Target: a mean nearest-neighbour distance of 2.388 Å, within 0.030 Å, among 13 crystals of three elements. Candidates are computed one by one using r2SCAN+rVV10 in the unnamed plane-wave code. Listed below is the mean atomic mass of each candidate, already known:

| candidate | mean atomic mass (u) |
|---|---|
| ScPdSi (P-62m) | 60 |
| CoPtSi4 (R-3m) | 61 |
| As4Te3S3 (R3m) | 78 |
| PtSnSe4 (P-3m1) | 105 |
| CdGeSe2 (P-6m2) | 86 |
| Ni5AuSn6 (R-3) | 100 |
| ZrHf3N4 (Pmmm) | 85 |
| BiSbSe3 (R3m) | 114 |
| CdPd5Se (P4/mmm) | 103 |
| SnPbH4 (P4/nmm) | 55 |
| ZrTiS4 (P4/nbm) | 45 |
| Ge2As2Te5 (P-3m1) | 104 |
| ZrSi2C3 (P3m1) | 31 |

Among crystals of three elements, a higher mean atomic mass has mostly gone with a larger mean nearest-neighbour distance in earlier results. The choice follows this.

Starting with As4Te3S3, the mean nearest-neighbour distance comes out as 2.699 Å. Above the target, hence ZrTiS4 next, whose mean atomic mass of 45 u is lower. Result: 2.383 Å. That is within tolerance. This crystal is the one looked for, and the search ends.